To locate the biaxial strain in the (001) plane that brings the density of SiGe2Sn (I-42d) to 5.012 g/cm³ (tolerance 0.008 g/cm³), we carried out a series of PET-MAD-S 1.6 calculations with UPET. Calculations are available only at the following settings: -3, -2, -1 and 0 %.

At 0 %, the calculation gives 4.902 g/cm³. It is known that stretching a crystal usually lowers its density. As the value so far was too low, the search moved to -2 %, where the result was 5.009 g/cm³. This lies within the tolerance of the target value, and the search therefore stops here.